How a crystal with a target density is picked out from crystals of space group P3_121

Among 10 crystals of space group P3_121, the one with a density of 4.886 g/cm³ is to be found, to within 0.100 g/cm³. The candidates are calculated one at a time in VASP 6.6.1 with PBEsol.

The mean atomic mass of each candidate is already known and is listed in the following table.

| candidate | mean atomic mass (u) |
|---|---|
| BeF2 | 16 |
| CdSe | 96 |
| B2S3 | 24 |
| Se | 79 |
| GeSe2 | 77 |
| TiO2 | 27 |
| CaLi2SiO4 | 18 |
| B2Se3 | 52 |
| SrLi2SiO4 | 24 |
| HfO2 | 70 |

For crystals of space group P3_121, the mean atomic mass and the density have mostly risen together in earlier results: a higher mean atomic mass went with a higher density. The next candidate is chosen on this basis.

The calculation is first made for Se, giving 5.458 g/cm³. This result is too high, so a crystal with a lower mean atomic mass is chosen next: HfO2, whose mean atomic mass is 70 u. It gives 4.793 g/cm³. This result lies within the tolerance, and the search among the crystals is stopped here after two runs.